Screening crystals that contain germanium for a target transverse speed of sound

I was looking for one among 13 crystals that contain germanium with a transverse speed of sound of 2.025 km/s, to within 0.100 km/s. Each candidate was calculated in turn in UPET using PET-OMat-S.

The table below gives the known mean atomic mass of each candidate.

| candidate | mean atomic mass (u) |
|---|---|
| ZrCo6Si5Ge (P6mm) | 50.61 |
| HfTiSi3Ge (Cm) | 63.87 |
| Si3Ge2SnPb2C4 (P1) | 67.56 |
| Be2GeSnAs4 (I-4) | 63.63 |
| Mn8Co4Si3Ge (P-43m) | 52.01 |
| Mg4Si3GeN8 (P1) | 22.89 |
| GeBiSbTe4 (C2/m) | 130.54 |
| TiCo6Si5Ge (P-6m2) | 47.27 |
| CuAgHgGeS4 (Ama2) | 71.61 |
| MgZnSiGeN4 (P1) | 30.80 |
| Ni4Si3Ge (R3) | 48.96 |
| Hg2GeSnAs4 (I-4) | 111.53 |
| SiGe3Sn3C (R3m) | 76.76 |

Earlier results for crystals that contain germanium showed that those with a higher mean atomic mass mostly had a lower transverse speed of sound, so I used that to guide the choice. My first pick was Be2GeSnAs4, with a result of 2.934 km/s. Too high, so I moved to a higher mean atomic mass and tried SiGe3Sn3C, whose mean atomic mass is 76.76 u. The result was 2.450 km/s. Since the value was too high, I went for Hg2GeSnAs4, with a higher mean atomic mass of 111.53 u. It came out at 1.824 km/s. After three runs, I stopped the search with nothing found. The target was 2.025 km/s. The results and the search rule put the wanted mean atomic mass between 76.76 u and 111.53 u, and no candidate left untried had a mean atomic mass there. The nearest we got was Hg2GeSnAs4, with 1.824 km/s.